Target mean nearest-neighbour distance for YAlO3 (cubic perovskite): search over pressure

The question for YAlO3 (cubic perovskite) is which pressure gives a mean nearest-neighbour distance of 1.9585 Å within 0.0030 Å. Runs with PBEsol in Quantum ESPRESSO 7.5 settle it. We can run the calculation at 0, 5, 10, 15 and 20 GPa, but not at any other setting.

The search begins at 0 GPa, which gives 1.9879 Å.

So far the result is too high. It is known that pressure usually brings the atoms closer together. This points to 5 GPa as the next setting, which yields 1.9732 Å.

The straight line through the last two results meets the target at roughly 10.0 GPa. Running at the nearest setting, 10 GPa, gives 1.9599 Å.

That meets the target of 1.9585 Å within the tolerance. The search ends after three runs.

Table of runs to date, in the order performed:

| pressure (GPa) | mean nearest-neighbour distance (Å) |
|---|---|
| 0 | 1.9879 |
| 5 | 1.9732 |
| 10 | 1.9599 |